Using the unnamed code with PBEsol, candidates among 10 crystals that contain gallium are calculated one by one until one has a bulk modulus of 166.74 GPa, within 6.00 GPa. The table below gives the volume per atom of the candidates as found in earlier calculations.

```
candidate,volume per atom (Å³)
Ga2SiS (I-42d),21.32
AlGa2Cu3S6 (C2/m),18.72
Lu6AlGaO12 (R-3),12.46
AlGa5N6 (R3),11.22
GaIn3Te2S4 (Cm),29.60
AlGa4Co5 (P4/mmm),11.41
Ga2CuAgTeSe3 (P1),24.13
GaInS2 (Pmn2_1),21.35
Ga2CuPSe2 (I-4m2),21.01
ScGa4In3O12 (C2/m),11.41
```

For crystals that contain gallium, earlier results link a larger volume per atom with a lower bulk modulus in most cases. Candidates are picked with this in mind. Starting with AlGa5N6, the bulk modulus comes out at 191.04 GPa. The result is above target. Next comes Lu6AlGaO12, whose volume per atom is larger at 12.46 Å³, and it gives 170.46 GPa. That matches. Search done after two runs.